The aim is to find, among 15 crystals of space group P6_3mc, a crystal whose bulk modulus is 61 GPa, to within 2 GPa. Candidates are calculated one after the other using Stillinger-Weber in LAMMPS. From earlier calculations, the candidates have the following values of volume per atom.

| candidate | volume per atom (Å³) |
|---|---|
| ZnHgS2 | 22.315 |
| CdS | 24.828 |
| Hg3TeSe2 | 29.919 |
| HgCdSe2 | 27.913 |
| Zn2HgS3 | 21.465 |
| Zn3Te2Se | 26.482 |
| Zn2HgTe3 | 30.041 |
| Zn3HgTe4 | 29.624 |
| HgCdTe2 | 33.845 |
| Cd4HgSe5 | 27.773 |
| ZnS | 19.741 |
| Zn2CdTe3 | 30.130 |
| HgS | 25.127 |
| Zn2CdS3 | 21.354 |
| Hg2SeS | 26.575 |

For crystals of space group P6_3mc, earlier results point to a simple pattern: the volume per atom and the bulk modulus tend to move in opposite directions. A larger volume per atom mostly means a lower bulk modulus, and the choice follows from that.

The search starts with Hg3TeSe2, which gives 47 GPa. To bring the value up, a crystal with a smaller volume per atom is needed. Zn3Te2Se, with a volume per atom of 26.482 Å³, gives 69 GPa. Drawing a straight line through the two latest results, the target should lie near a volume per atom of 27.732 Å³. The closest remaining candidate is Cd4HgSe5 (27.773 Å³), which yields 53 GPa. A linear estimate from the last two results points to a volume per atom of about 27.127 Å³. Hg2SeS, at 26.575 Å³, is the nearest of those left, and its result is 59 GPa. That matches 61 GPa within the tolerance, so this crystal is the one sought, found after four runs.